We wish to determine the biaxial strain in the (10-10) plane for which Ru3Mo2 (R-3m) has a strain normal to the plane of 1.76 %, allowing a tolerance of 0.20 %. Each trial is a calculation with PBE, carried out in VASP 6.6.1. Runs may be carried out at -2, -1, +1 and +2 %, and at no other settings.

We begin at +1 %, which yields −0.90 %.

We know from physics that a crystal that is stretched in a plane usually gets thinner across it. With the present value too low, the appropriate next setting is −1 %, and the calculation there gives 0.91 %.

From a linear estimate based on the last two runs, the target should be reached at about −1.9 %. The run at −2 %, the nearest possible setting, gives 1.85 %.

This agrees with the target within the tolerance, and the search concludes.